### Target mean nearest-neighbour distance for YB2 (P6/mmm): a scan over biaxial strain in the (0001) plane

The aim is to find the biaxial strain in the (0001) plane at which the mean nearest-neighbour distance of YB2 (P6/mmm) reaches 2.1800 Å, within 0.0020 Å. Calculations with PBE in GPAW answer this. Only the settings 0, +0.8, +1.6 and +2.4 % were available for the runs.

Run one is at 0 %, with a result of 2.1691 Å. The value obtained so far is too low. Since stretching a crystal usually moves its atoms apart, the search moves to +1.6 %. This run gives 2.1935 Å.

By a linear estimate, the target lies at roughly +0.71 %. The run is made at +0.8 %, the nearest available setting. It returns 2.1812 Å. The tolerance is met, and the search stops after three runs.